Using MACE-MPA-0 in MACE, the biaxial strain in its plane was adjusted from run to run to bring the film height of V2BrClO2 (single layer) to 5.415 Å, within 0.006 Å. The available settings are limited to 0, +0.8, +1.6 and +2.4 %.

Starting at 0 %, the value obtained is 5.454 Å. The first run used a setting at one end of the available range, and its value was too high. Only settings on one side therefore remain, and the next is +1.6 %, which gives 5.376 Å.

From a linear estimate the target should lie at roughly +0.80 %. The run is made at +0.8 %, the closest available setting, and returns 5.415 Å. This is within the tolerance of the target, so the search ends here.